We sought to identify which of 15 crystals of four elements has an effective hole mass of 2.113 mₑ, to within 0.080 mₑ, by calculating the effective hole mass of one candidate at a time with PBE+U in VASP 6.6.1. The structures were not relaxed in this step but had already been optimised with PBEsol.

Earlier calculations provide the band gap of each candidate. These are collected in the following table.

```
candidate   structure  band gap (eV)
Mg2SeSO8         Amm2            3.6
MnCdTeSe          R3m            0.6
Ti2GePbO6      P4/mmm            2.3
KScHf2O6        I-42m            3.2
NiSnBi2O6          R3            2.6
KYTi2O6         I-42m            2.7
Cd2SeSO8         Amm2            2.3
CdSiH2O4           Pm            2.3
Ca3Ti2SnO9       Cmmm            3.1
CdPbSeS          P3m1            1.0
KLaZnH6          P3m1            1.5
FeCu2SiTe4       Fmm2            0.4
NaScZn4N4        P2/m            1.4
NiPbBi2O6          R3            1.6
MgCuHBr2         P2/m            2.5
```

In previous work on crystals of four elements, crystals with a larger band gap were found for the most part to have a larger effective hole mass. This observation informed the order in which candidates were examined.

The first candidate, CdSiH2O4, gave an effective hole mass of 1.281 mₑ. To raise the value, a candidate with a larger band gap was selected. Mg2SeSO8, with 3.6 eV, gave 2.165 mₑ. As the value lies within the tolerance, this is the crystal sought, found after two runs.